Among 9 crystals that contain hafnium, we look for a density of states near the Fermi level of 0.273 states/eV per atom within 0.040 states/eV per atom, computing each candidate with AM05 in VASP. We first relax all structures with PBEsol and then run the calculations on them. The following table gives the known mean atomic mass of each candidate:

\begin{tabular}{lr}
\hline
candidate & mean atomic mass (u) \\
\hline
HfTiW2Mo2 (Imm2) & 131.0 \\
HfCo2 (cubic Laves) & 98.8 \\
HfTi2WSi4 (Pm) & 71.3 \\
HfV (WC type) & 114.7 \\
BaHfTi2O6 (P4/mmm) & 50.8 \\
Sr2HfNbO6 (P4/mmm) & 54.3 \\
HfTi3CrN5 (I4mm) & 44.4 \\
HfTiSi2 (P2\_1/m) & 70.6 \\
ZrHf2MoPb2 (Immm) & 159.8 \\
\hline
\end{tabular}

For crystals that contain hafnium, earlier results link a higher mean atomic mass with a higher density of states near the Fermi level in most cases. The next choice relies on this.

For Sr2HfNbO6, the first candidate, we obtain a density of states near the Fermi level of 0.227 states/eV per atom.

To raise the result, we pick HfTiSi2, whose mean atomic mass is higher at 70.6 u. The calculation gives 0.276 states/eV per atom.

With 0.276 states/eV per atom, HfTiSi2 reaches the target of 0.273 states/eV per atom. We stop after two runs.